Re (hcp): which strain along [1-100] under uniaxial stress gives a uniaxial stress of -3.428 GPa, to within 0.700 GPa? Calculations with EAM in LAMMPS 22 Jul 2025 should answer this. The available settings are -1.6, -0.8, +0.8 and +1.6 %. No runs are possible between or beyond them.

First run at -1.6 %: -6.943 GPa. As the value is too low and more stretching needs more tensile stress, the search moves to -0.8 %. This gives -3.497 GPa. This is close enough to -3.428 GPa, so the search ends here, after two runs.